Finding a match for a given elastic constant C12 in crystals that contain calcium

Which of these 15 crystals that contain calcium has an elastic constant C12 of 59 GPa, within 5 GPa? We calculate the elastic constant C12 one candidate at a time, using PBEsol in the unnamed code. The candidates and their mean nearest-neighbour distance, as found in earlier calculations, are as follows.

| candidate | mean nearest-neighbour distance (Å) |
|---|---|
| CaSiO3 (cubic perovskite) | 1.9332 |
| CaMg2Sb2 (P-3m1) | 2.9165 |
| Ca2TaAlO6 (Fm-3m) | 2.0478 |
| CaMg2Bi2 (P-3m1) | 2.9885 |
| Ba2CaTi3O9 (P-3m1) | 2.1221 |
| CaHfN2 (I4_1/amd) | 2.2142 |
| Ca2Ni2O5 (P4/mmm) | 1.9927 |
| SrCa2F6 (P-3m1) | 2.3491 |
| CaMg2As2 (P-3m1) | 2.7197 |
| CaCoNiSi2 (I-4m2) | 2.4174 |
| Ca3MgO4 (P4/mmm) | 2.2327 |
| SrCaZr2O6 (Fm-3m) | 2.2275 |
| BaCaTi2O6 (Fm-3m) | 2.1170 |
| Ca2CdSe2F2 (P-4m2) | 2.4611 |
| Ca6SiGeO2 (P4/mmm) | 2.5240 |

Earlier results on crystals that contain calcium are used here. In that group, the elastic constant C12 is mostly lower where the mean nearest-neighbour distance is larger.

1. First candidate: CaSiO3. Its elastic constant C12 is 158 GPa.
2. Too high. We choose Ca6SiGeO2, with a larger mean nearest-neighbour distance of 2.5240 Å. It gives 28 GPa.
3. Linear estimate from the last two results: mean nearest-neighbour distance near 2.3831 Å. Closest remaining candidate: SrCa2F6, at 2.3491 Å. Result: 56 GPa.

The target was 59 GPa. This crystal meets it, so the search stops.